We want to find the pressure at which Pd8SiGe3 (Pmm2) has a mean nearest-neighbour distance of 2.5041 Å, give or take 0.0002 Å. The runs use PBEsol in VASP. We can run the calculation at 0, 4, 8 and 16 GPa, and at no other setting.

The first run, at 8 GPa, gives 2.5036 Å.

The result so far is too low, and pressure usually brings the atoms closer together. On that basis the search continues with 0 GPa, which returns 2.5062 Å.

The target lies between the results at 0 GPa and 8 GPa, so we try 4 GPa, which lies between them. It gives 2.5042 Å.

That is close enough to the target of 2.5041 Å, and the search stops after three runs.